Uniaxial stress of MgCdS2 (P3m1) as a function of strain along [1-100] under uniaxial stress

For MgCdS2 (P3m1), the question is which strain along [1-100] under uniaxial stress gives a uniaxial stress of -0.509 GPa within 0.050 GPa. Each run is a PBE calculation in VASP. The answer is limited to the computed settings, which are -1, -0.5, +0.5 and +1 %.

At +0.5 %, the starting point, the result is 0.257 GPa. So far the value is too high. It is known that more stretching needs more tensile stress. Accordingly -0.5 % is tried next and yields -0.253 GPa. Drawing a straight line through the last two runs puts the target near -1.00 %. The closest available setting is -1 %, which gives -0.502 GPa. The result meets the target of -0.509 GPa within the tolerance. The search is complete.